**Which biaxial strain in the (0001) plane gives WS2 (P6_3/mmc) the volume per atom we want**

The target is a volume per atom of 17.54 Å³ for WS2 (P6_3/mmc), within 0.07 Å³. I varied the biaxial strain in the (0001) plane and calculated each setting with PET-MAD-S 1.6+D3(BJ) in UPET 0.3.1. The settings available to me are -1.5, 0, +1.5 and +3 %, and nothing in between.

Starting at 0 %, I got 17.96 Å³.

The current value is too high. The relevant fact here is that stretching a crystal usually gives it more volume. Following it, the next setting is -1.5 %. That run gives 17.52 Å³. That result meets the target within the tolerance. No further runs are needed.